Finding the share of As replaced by Sb that gives AlGa3In2As6 (Cm) the volume per atom we want

We want the share of As replaced by Sb at which the volume per atom of AlGa3In2As6 (Cm) reaches 26.985 Å³, within 0.200 Å³, and we find it with MACE-MPA-0+D3(BJ) calculations in MACE. The settings we can actually compute are 0, 33.3, 50, 83.3 and 100 %, and that is the full list.

The first run, at 83.3 %, gives 29.570 Å³.

We need a lower value but can't tell the direction from one run, so we check 100 %. It gives 30.538 Å³.

The linear estimate from the last two runs puts the target at about 39 %. So we go to 33.3 %, the nearest setting we have, which gives 26.579 Å³.

Since 33.3 % and 83.3 % bracket the target, we go to 50 %, between the two, and get 27.438 Å³.

The results for the neighbouring settings 33.3 % and 50 % straddle 26.985 Å³, but neither comes within the tolerance. 33.3 % is the closer of the two and gives 26.579 Å³. Joining the two results with a straight line, we reach 26.985 Å³ at about 41 %.

This table collects the runs described above, in the order we did them.

```
share replaced (%)  volume per atom (Å³)
83.3                              29.570
100                               30.538
33.3                              26.579
50                                27.438
```